The task is to find which of 16 films with (100) faces has an ionisation energy of 5.018 eV, within 0.100 eV. The ionisation energy is calculated for one candidate at a time, with PBEsol in VASP. Earlier calculations give the band gap for every candidate. They are listed below.

\begin{tabular}{lrrr}
\hline
candidate & crystal structure & film & band gap (eV) \\
\hline
Te5Se(100) & C2 & 11.8 Å & 0.57 \\
Cd4HgTe5(100) & I-4 & 15.4 Å & 0.75 \\
In5P3N2(100) & Imm2 & 7.8 Å & 0.86 \\
InAlN2(100) & Pmn2\_1 & 9.9 Å & 1.33 \\
Si3Ge2Sn(100) & Imm2 & 6.0 Å, H-capped & 1.01 \\
ZrHfO4(100) & Pmmn & 3.6 Å & 3.62 \\
Na2CdSnTe4(100) & I-42m & 4.1 Å & 1.33 \\
MgF2(100) & rutile & 9.3 Å & 6.46 \\
LaGaO3(100) & Pnma & 11.0 Å & 2.69 \\
CsPbBr3(100) & I4/mcm & 12.2 Å & 2.19 \\
Si3Ge(100) & C2/m & 6.3 Å, H-capped & 1.27 \\
Al3As2P(100) & I-4m2 & 4.0 Å & 1.89 \\
GaCuO2(100) & Pna2\_1 & 10.7 Å & 0.24 \\
Ga2AsN(100) & Pmn2\_1 & 3.6 Å & 1.97 \\
BiVO4(100) & P4/nbm & 5.6 Å & 2.41 \\
Al2GaP3(100) & Imm2 & 5.8 Å & 0.37 \\
\hline
\end{tabular}

For films with (100) faces, earlier results link band gap and ionisation energy. A higher value of one mostly comes with a higher value of the other. The choice of candidates follows this.

Candidate 1 is Na2CdSnTe4(100), with an ionisation energy of 5.495 eV. This result is too high. A crystal with a smaller band gap is therefore next. This is In5P3N2(100), with a band gap of 0.86 eV. It gives 5.244 eV. The last two results define a straight line. It reaches the target at a band gap of about 0.44 eV. Al2GaP3(100) is nearest among those left, at 0.37 eV, and it gives 5.580 eV. Al2GaP3(100) does not follow the rule of thumb. Its result lies further from the target. Clearly the band gap is not the whole story, and the search continues. Since the value is too high, GaCuO2(100) is calculated next for its smaller band gap of 0.24 eV. The result is 5.050 eV. The tolerance is met. The search ends after four runs.